At which pressure does the elastic constant C11 of SrSe (rock salt) come to 130.54 GPa, within 4.00 GPa? Calculations with PBEsol in Quantum ESPRESSO 7.5 answer this. Only the settings 0, 2, 4 and 8 GPa can be used for the calculations.

At 0 GPa, the first calculation gives 108.61 GPa. The starting setting sat at the edge of what is available, and the value it produced is too low. That leaves only settings on one side. Running 2 GPa next gives 129.83 GPa. The value falls within the tolerance of the target, which completes the search in two runs.